We want the biaxial strain in the (001) plane at which the band gap of Ge2TeS (Pm) reaches 0.27 eV, within 0.02 eV. PBE calculations in GPAW answer this. We can run the calculation only at -1.6, 0, +0.8 and +1.6 %.

The search starts at 0 %, with a result of 0.19 eV.

The value is too low. One run does not show which way to go, so we try +0.8 %. It gives 0.27 eV.

The result is within the tolerance, so no further run is needed.